### Determination of the share of Ga replaced by Ge at which Ga4Te2SeS (sheet) attains a prescribed maximum gap near the Fermi level

Calculations with PBE, performed in VASP 6.6.1, are used to find the share of Ga replaced by Ge that brings the maximum gap near the Fermi level of Ga4Te2SeS (sheet) to 0.793 eV within 0.060 eV. The geometries were not relaxed in these calculations but had been optimized earlier with PBEsol. The settings accessible to the calculations are restricted to 0, 6.25, 12.5 and 25 %.

A first run at 0 % gives 1.556 eV. A value that was too high was obtained at the extreme setting used first, so that only one side of the range was left to be searched. The calculation with 6.25 % gave 1.358 eV. A linear estimate from the last two runs places the target at about 24.1 %. The calculation is therefore performed at 25 %, the closest available setting, and yields 0.362 eV. A straight line through the last two results reaches the target at about 16.9 %. The nearest available setting, 12.5 %, gives 0.774 eV. The target value, 0.793 eV, is thus reached within the tolerance, and the search was stopped.

A complete list of the runs, arranged in the sequence in which they were carried out, is given in the table below.

```
share replaced (%)  max. gap near the Fermi level (eV)
0                                                1.556
6.25                                             1.358
25                                               0.362
12.5                                             0.774
```